The task for Zr5Te4 (I4/m) is to find the share of Zr replaced by Ta that brings its lattice parameter a to 10.7765 Å, within 0.0070 Å, using HSE06 calculations in the unnamed plane-wave code. Available settings for the runs: 0, 4, 6.67 and 10 %, and no others.

First run at 10 %: 10.7090 Å. Since the opening run already used the extreme setting and fell short, the search can only move one way from here. Running 6.67 % next: 10.7412 Å. From the last two runs, a linear estimate gives roughly 3.0 %. The closest setting that can be run is 4 %, and it yields 10.7623 Å. That step went the right way but not far enough, so the next run goes further, to 0 %. It gives 10.7969 Å. Search ends without a match. The target of 10.7765 Å lies between the results for 0 % and 4 %, which are neighbouring settings, but neither is within tolerance. Closest is 4 % at 10.7623 Å. A straight line between the two results reaches the target at about 2.4 %.

All runs described above are listed below in the order they were made.

| share replaced (%) | a (Å) |
|---|---|
| 10 | 10.7090 |
| 6.67 | 10.7412 |
| 4 | 10.7623 |
| 0 | 10.7969 |